The question is which of 11 crystals of three elements has a mean nearest-neighbour distance of 2.508 Å, within 0.020 Å. We calculate the mean nearest-neighbour distance for one candidate at a time, with MACE-MPA-0 in MACE 0.3.16. Before the search, the mean atomic mass of each candidate is available. The values are these:

| candidate | structure | mean atomic mass (u) |
|---|---|---|
| LiAlO2 | I4_1/amd | 16.5 |
| Co2Ni3Cu | C2/m | 59.6 |
| Bi4P3Cl3 | Cm | 103.5 |
| Al2PtIr | P4/mmm | 110.3 |
| VPtSi | half-Heusler | 91.4 |
| YHO | P4/nmm | 35.3 |
| MgZn3F8 | Immm | 31.0 |
| Pt8SiGe3 | P-6m2 | 150.6 |
| Ni6Sn2P | P-62m | 69.0 |
| SrSnO3 | R-3c | 50.9 |
| MnFe2Ni | P3m1 | 56.3 |

The choice is guided by earlier results for crystals of three elements. In those, crystals with a higher mean atomic mass mostly show a larger mean nearest-neighbour distance. For Al2PtIr, the first candidate, the mean nearest-neighbour distance is 2.639 Å. We are above the target and go to a lower mean atomic mass: the calculation for VPtSi, with a mean atomic mass of 91.4 u, yields 2.506 Å. That meets the target of 2.508 Å, so the search stops with this crystal.